Using PBEsol in Quantum ESPRESSO, we will calculate the defect formation energy of 10 aluminium vacancies one by one until we find one at 1.6 eV, allowing a deviation of 0.4 eV. Before we start, let's look at the maximum shift of a host atom of each candidate, as found in earlier calculations.

| candidate | crystal structure | defect | max. shift of a host atom (Å) |
|---|---|---|---|
| AlRu | R-3m | Al vacancy, −1.5% biaxial strain in the (111) plane, cell of 31 atoms | 0.106 |
| Al2GaInO6 | Cm | Al vacancy (4-fold site), cell of 29 atoms | 0.586 |
| AlGa2InO6 | R3 | Al vacancy, cell of 39 atoms | 0.235 |
| Al2Cu | antifluorite | Al vacancy, cell of 23 atoms | 0.033 |
| AlInO3 | P6_3/mmc | Al vacancy, cell of 29 atoms | 0.238 |
| AlIn2PN2 | Cm | Al vacancy (next to 1 N), cell of 35 atoms | 0.627 |
| Ti3Al8Mo | Imm2 | Al vacancy (site 7 of 8), cell of 23 atoms | 0.173 |
| Al3InN4 | P3m1 | Al vacancy (site 1 of 3), cell of 31 atoms | 0.229 |
| TaNb3Al4O16 | Immm | Al vacancy (site 2 of 2), cell of 23 atoms | 0.330 |
| YAl8Cu4 | I4/mmm | Al vacancy (10-fold site), cell of 25 atoms | 0.201 |

For aluminium vacancies, earlier results show a common pattern: when the maximum shift of a host atom is larger, the defect formation energy is mostly higher as well. Let's use that to pick candidates. The first candidate is the Al vacancy in AlIn2PN2, and its defect formation energy comes out as 4.9 eV. That is too high, so next is a crystal with a smaller maximum shift of a host atom: the Al vacancy in Al2GaInO6, at 0.586 Å. It gives 12.2 eV. This time the rule of thumb did not hold: the Al vacancy in Al2GaInO6 took us further from the target. Clearly the maximum shift of a host atom is not the only factor, so we go on. Because the result is too high, we choose the Al vacancy in Ti3Al8Mo, whose maximum shift of a host atom of 0.173 Å is smaller. Its result is 1.7 eV. That value is close enough to the target of 1.6 eV, and this crystal is the one the search was after. It took three runs.